### Searching among crystals that contain aluminium for a given maximum zone-centre phonon frequency without LO shift

This section searches 11 crystals that contain aluminium for a crystal with a maximum zone-centre phonon frequency without LO shift of 318.54 cm⁻¹, to within 20.00 cm⁻¹. Each candidate in turn is calculated in VASP 6.6.1 with PBE. For every candidate the volume per atom is already known from earlier calculations. The table below collects these values.

| candidate | structure | volume per atom (Å³) |
|---|---|---|
| Al3InSb4 | Pmm2 | 31.66 |
| AlPt | CsCl type | 14.74 |
| La2ScAlO6 | P4/mmm | 12.33 |
| AlGaN2O8 | C2 | 11.10 |
| Al3BiAs2 | P3m1 | 26.51 |
| ScAl2GaO6 | P-3m1 | 10.26 |
| AlGa2Sb3 | P3m1 | 30.09 |
| NbAlCd2S6 | R3 | 21.73 |
| Sc2AlGaN4 | Cm | 10.43 |
| Sc2AlN3 | I4/mmm | 10.67 |
| Al3BP4 | P-43m | 18.35 |

For crystals that contain aluminium, earlier results link a larger volume per atom to a lower maximum zone-centre phonon frequency without LO shift in most cases. The choice of the next candidate follows this rule. The search starts with Al3BP4. Its maximum zone-centre phonon frequency without LO shift is 562.99 cm⁻¹. Since the value exceeds the target, the search moves to AlGa2Sb3, whose volume per atom of 30.09 Å³ is larger. Its result is 307.66 cm⁻¹. This crystal is the one sought, and the search ends after two runs.